The mean nearest-neighbour distance of SrCaRu2O6 (I-42m) and the biaxial strain in the (001) plane that delivers it

The question is simple: for which biaxial strain in the (001) plane does the mean nearest-neighbour distance of SrCaRu2O6 (I-42m) come to 2.077 Å, within a margin of 0.001 Å? Calculations with r2SCAN in VASP 6.6.1 supply the answer. Only certain settings are open to the calculations here, namely -2.4, -1.6, -0.8 and 0 %.

Starting at 0 %, we obtain 2.083 Å.

Because stretching a crystal usually moves its atoms apart, a value that is too high points towards -0.8 %. Running that setting yields 2.077 Å. This falls within the tolerance of the target, and the search ends after two runs.